### Screening films that contain tin for a chosen surface energy

The search covers 8 films that contain tin, with a surface energy of 0.88 J/m², within 0.03 J/m², as the aim. One candidate at a time is calculated with r2SCAN+SOC in the unnamed plane-wave code.

Earlier calculations give the mean nearest-neighbour distance of each candidate, as listed in the table below.

```
candidate       crystal structure    film  mean nearest-neighbour distance (Å)
Mg2PtSn(11-20)           P6_3/mmc  11.5 Å                                 2.68
Ti3Sn(10-11)             P6_3/mmc  10.3 Å                                 2.76
CaRu4Sn6(001)               I-42m  14.7 Å                                 2.67
Cu3Sn(001)                   Pmmn   4.8 Å                                 2.55
Cu2SnTe3(010)                Imm2   6.4 Å                                 2.56
CuAuSn(100)                I4/mmm   8.2 Å                                 2.64
TaSn2(101)                 I4/mcm  10.8 Å                                 2.82
RuSn2(100)                 I4/mcm   6.4 Å                                 2.65
```

The choice is guided by earlier results for films that contain tin, in which the surface energy is mostly higher where the mean nearest-neighbour distance is larger.

1. The calculation for RuSn2(100), taken first, yields 0.92 J/m².
2. Since the result is too high, CuAuSn(100) is taken next, with its smaller mean nearest-neighbour distance of 2.64 Å. It gives 0.89 J/m².

This crystal is therefore the one sought, found after two runs.